This search looks for the biaxial strain in the (001) plane that brings the volume per atom of Al2CuPt (P2/m) to 13.40 Å³, with a tolerance of 0.05 Å³, using LDA calculations run in SIESTA. The calculations are restricted to the following settings: -3, -1.5, 0, +1.5 and +3 %.

We begin at 0 %, which yields 13.61 Å³.

Because stretching a crystal usually gives it more volume, a result that is too high tells us which side of the range to try next. We therefore choose -3 % and obtain 13.18 Å³.

Drawing a straight line through the two most recent points gives roughly -1.5 % for the target. The closest setting we can use is -1.5 %, and it yields 13.39 Å³.

The search is therefore complete after three runs.